This section determines the pressure at which ZrHfNbVO8 (I-4) attains a density of 7.12 g/cm³, within 0.01 g/cm³, using r2SCAN calculations carried out in VASP 6.6.1. Calculations are available at 0, 1.5, 3, 4.5 and 6 GPa and at no other settings.

At 0 GPa, the starting point, the result is 6.97 g/cm³. The value so far is too low. Since pressure raises the density, the next setting is 1.5 GPa, which gives 7.02 g/cm³. The linear estimate from the last two runs is about 4.5 GPa, and the nearest available setting, 4.5 GPa, yields 7.13 g/cm³. This lies within the tolerance of the target, and the search ends after three runs.